Finding the thickness of a film with (001) faces at which VNi2 (Immm) reaches a target density of states near the Fermi level

We look for the thickness of a film with (001) faces at which VNi2 (Immm) has a density of states near the Fermi level of 1.177 states/eV per atom. A difference of 0.040 states/eV per atom is allowed. The runs use PBEsol in SIESTA 5.4.2. The choice is limited to 3.8, 7.5, 11.3 and 15 Å. A run at a setting in between is not possible.

The first run, at 3.8 Å, gives 2.007 states/eV per atom.

The first run already sat at an end of the range and came out too high. So the search can only move in one direction. We try 11.3 Å next. It gives 1.195 states/eV per atom.

The value matches 1.177 states/eV per atom within the tolerance, and no further run is needed.